### Matching a target density of states near the Fermi level within a set of crystals of space group P3m1 that contain ruthenium

We want to find which of 8 crystals of space group P3m1 that contain ruthenium has a density of states near the Fermi level of 0.48 states/eV per atom, within 0.03 states/eV per atom. We calculate the density of states near the Fermi level for one candidate at a time with PW91 in FLEUR. Before these calculations, we relax the crystal structures with PBEsol. Before the search, we collect the known mean atomic mass of every candidate in a table.

```
candidate  mean atomic mass (u)
TaRuCN                     77.0
Al6CoRu3                   52.4
CoRu                       80.0
CoNiRuSi6                  43.0
ZrTiRuN3                   47.0
AlRu                       64.0
Co2RhRu                    80.5
TiRuCN                     43.7
```

Earlier results show a trend for crystals of space group P3m1 that contain ruthenium. When their mean atomic mass is higher, their density of states near the Fermi level is mostly higher as well, so I let this guide the choice.

1. We begin the search with Co2RhRu. Its density of states near the Fermi level comes out as 1.05 states/eV per atom.
2. With the result above the target, we turn to a lower mean atomic mass. The candidate ZrTiRuN3 has a mean atomic mass of 47.0 u and gives 0.39 states/eV per atom.
3. Drawing a straight line through the last two points, we find the target at a mean atomic mass of roughly 51.6 u. We choose Al6CoRu3, whose mean atomic mass of 52.4 u lies closest, and obtain 0.50 states/eV per atom.

The result falls within the tolerance, so this is the crystal the search is after.